The task: find, among 14 crystals that contain copper, a crystal whose formation energy is -0.38 eV/atom, within 0.03 eV/atom. Each candidate gets its own r2SCAN calculation in GPAW.

Previous calculations supply the mean nearest-neighbour distance for all candidates, which the table shows.

| candidate | structure | mean nearest-neighbour distance (Å) |
|---|---|---|
| CuAg | R-3m | 2.71 |
| CuIr | WC type | 2.65 |
| ZnCuAgGeS4 | I-4 | 2.31 |
| Mg2CuGe | F-43m | 2.81 |
| CuInS2 | P3m1 | 2.35 |
| Al4CuRu | Cmmm | 2.58 |
| Al4NiCu | C2/m | 2.60 |
| ZnCu2Ge | Heusler | 2.59 |
| CsCu4As3 | P4/mmm | 2.56 |
| NbCu3Te2S2 | Cmm2 | 2.40 |
| Al4CuPt | Cmmm | 2.53 |
| VCu3SeS3 | R3m | 2.25 |
| CuSe | Cmcm | 2.36 |
| Cu2BrCl | P3m1 | 2.35 |

The choice follows a trend seen in earlier results for crystals that contain copper. Those with a larger mean nearest-neighbour distance mostly have a higher formation energy.

1. We begin the search with Mg2CuGe and obtain 0.12 eV/atom.
2. We need a lower value, so we choose Al4CuPt, with a smaller mean nearest-neighbour distance of 2.53 Å. Its result is -0.36 eV/atom.

The result lies within the tolerance of the target, which makes this the crystal we seek.